## Biaxial strain in the (0001) plane as a handle on the strain normal to the plane of Hg2SeS (P3m1)

The task is to find the biaxial strain in the (0001) plane that brings the strain normal to the plane of Hg2SeS (P3m1) to 1.09 %, within 0.20 %, using PBE in ABINIT. The runs available to us cover -2.4, -1.2, +1.2 and +2.4 %, and nothing in between.

At −2.4 %, the first calculation comes out at 2.02 %.

So far the result is too high. We know that a crystal that is stretched in a plane usually gets thinner across it. That points us to +1.2 %, which comes out at −0.95 %.

Drawing a straight line through these two points, the target falls at roughly −1.3 %. We go to −1.2 %, the closest setting we can use, and get 0.99 %.

That is within the tolerance, so we stop.